# Tuning the mean nearest-neighbour distance of KScO2 (R-3m) by biaxial strain in the (0001) plane

This search finds the biaxial strain in the (0001) plane for which KScO2 (R-3m) reaches a mean nearest-neighbour distance of 2.3222 Å, with a tolerance of 0.0020 Å. Runs use MACE-MPA-0 in MACE 0.3.16. Permitted settings for the runs are -1.6, -0.8, 0, +0.8 and +1.6 %. Intermediate values are not available.

A first calculation at 0 % yields 2.3144 Å. The value is too low. Since stretching a crystal usually moves its atoms apart, the next run uses +0.8 %, which gives 2.3235 Å. With this result inside the tolerance, the search ends. It took two runs. Between the runs, interpolation gives about +0.686 % for exactly 2.3222 Å.